Si2GeN4 (P1) and strain along [010] under uniaxial stress: a step-by-step search for a wanted minimum direct gap

The task is to find the strain along [010] under uniaxial stress at which Si2GeN4 (P1) has a minimum direct gap of 3.79 eV, give or take 0.01 eV. We use PBE in VASP and try one setting after another. It is important to know that the atomic positions and cell shapes came from an earlier relaxation with PBEsol. Only -0.5, 0, +0.5 and +1 % are available as settings for the runs, and any answer must be chosen from among them.

We begin with a first run at 0 %, which gives 3.82 eV.

The value is above the target. Since one run does not show the direction, we try -0.5 % next and get 3.85 eV.

A straight line through the last two runs reaches the target at about +0.50 %. The nearest setting available is +0.5 %, and it gives 3.79 eV.

The result lies within the tolerance, which means the search is finished. Reaching 3.79 eV took three runs.